The task is to pick from 12 crystals of space group R3m the one whose band gap is 0.193 eV, to within 0.030 eV. Each candidate in turn is calculated with rev-vdW-DF2, using VASP. From earlier calculations, the candidates have these formation energies:

| candidate | formation energy (eV/atom) |
|---|---|
| GaBiSb2Te6 | -0.15 |
| In8Se7S | -0.49 |
| GeSn4C3 | 0.75 |
| Bi3SbTe6 | -0.20 |
| Mg3HgTe4 | -0.67 |
| MgPbS2 | -0.94 |
| Sb2TeO2 | -0.65 |
| BiSbS3 | -0.41 |
| In2TeSe | -0.37 |
| SnSb2Te2Se2 | -0.24 |
| GaBSbAs | 0.22 |
| Ga2Ge2Te5 | -0.15 |

For crystals of space group R3m, earlier results show that a higher formation energy mostly goes with a smaller band gap. This guides the choice. We start with SnSb2Te2Se2, which gives 0.244 eV. We need to come down, so we choose Bi3SbTe6, whose formation energy is higher, at -0.20 eV/atom. This gives 0.173 eV. So this crystal is the one. The search took two runs.